### Searching among crystals that contain titanium for a given density

We now seek, among 14 crystals that contain titanium, a crystal with a density of 5.5 g/cm³, allowing 0.2 g/cm³. The density is obtained with PET-OMat-S in UPET 0.3.1 for one candidate after another.

For every candidate the mean atomic mass is already known, and the table below lists it.

```
candidate     structure  mean atomic mass (u)
Hf2TiVN4         I4/mmm                    64
Zr2Ti3             R-3m                    65
TiGa3            I4/mmm                    64
Ti2WN3             Immm                    54
BaTiAl4Au4         P4mm                   108
Ti2VCN2            Immm                    31
TiZnCu2Se2S2       Fmm2                    58
Ti3Mo3SiGe2       P-62m                    67
TiB            I4_1/amd                    29
Ti2Cu2Ag            R3m                    66
Ti2CrPt         Heusler                    86
Zr2HfTi5N4         Amm2                    55
MgTi             P4/mmm                    36
TiAlAs             Fdd2                    50
```

Among crystals that contain titanium, a higher mean atomic mass has mostly gone together with a higher density in earlier results, and the search makes use of this.

The first candidate is TiB, whose density comes out as 4.6 g/cm³.

Since the value is too low, the next candidate is Ti2VCN2, with a higher mean atomic mass of 31 u. Its result is 5.4 g/cm³.

Its result lies within the tolerance of the target, so this is the crystal sought, found after two runs.